## Setting the volume per atom of LiNiO2 (R-3m) by variation of pressure

Using MACE-MPA-0 in MACE 0.3.16, runs on LiNiO2 (R-3m) are made at several values of pressure until the volume per atom comes to 8.16 Å³, within 0.03 Å³. It should be recorded that runs were possible at 0, 2, 4 and 8 GPa and at no other settings.

The series began at 2 GPa, with a result of 8.53 Å³. Since the value so far is too high and pressure lowers the volume per atom, the search continued with 8 GPa. This run gave 8.16 Å³. The result agrees with the target of 8.16 Å³ within the tolerance, so no further runs are needed. The search took two runs.